## A target effective electron mass among crystals of three elements

The search here runs through 10 crystals of three elements, looking for an effective electron mass of 0.20 mₑ within 0.02 mₑ. Each candidate is calculated in turn with LDA, using GPAW 26.7.0. The atoms sit where a prior relaxation with r2SCAN placed them. Each candidate's minimum direct gap has been calculated before, and the values are listed below.

```
candidate  structure  minimum direct gap (eV)
CsMgI3      P6_3/mmc                      3.1
ZnSO4          F-43m                      4.5
ZrSnO4            C2                      2.6
Zn3Te2Se        Imm2                      0.8
AlGa4As5          Cm                      0.6
LiInSe2        I-42d                      1.5
AlGa2As3          Cm                      0.6
YAlAs2          P3m1                      1.2
AlBN2          P-4m2                      3.0
RbKTe3        Cmc2_1                      0.6
```

Among crystals of three elements, a larger minimum direct gap has mostly gone together with a larger effective electron mass in earlier results, and that pattern guides the search.

The first candidate is ZrSnO4, and its effective electron mass comes out as 0.75 mₑ. Too high, then. Next is AlGa4As5, whose minimum direct gap of 0.6 eV is smaller, and it yields 0.04 mₑ. Joining the last two results with a straight line points to a minimum direct gap of roughly 1.1 eV. That makes YAlAs2, with 1.2 eV, the next choice. It returns 0.11 mₑ. Since the value is below the target, LiInSe2 follows, its minimum direct gap of 1.5 eV being larger. It returns 0.20 mₑ. This crystal fits, and the search ends here.